## Finding the biaxial strain in the (100) plane that gives LiAlW2O8 (P2) a chosen mean nearest-neighbour distance

The goal here is to find the biaxial strain in the (100) plane at which LiAlW2O8 (P2) has a mean nearest-neighbour distance of 1.8516 Å, within 0.0004 Å. We answer this with PET-OMAD-S, using UPET 0.3.1. The set of allowed settings is limited to -2.25, -1.5, -0.75 and 0 %.

At 0 %, the first run gives a value of 1.8599 Å. To correct a value that is too high, we use the fact that stretching a crystal usually moves its atoms apart. This leads to -1.5 %, and the run gives 1.8543 Å. From the last two runs, a linear estimate gives about -2.22 %. The run at -2.25 %, the nearest setting available, yields 1.8517 Å. This meets the tolerance, and the search finishes.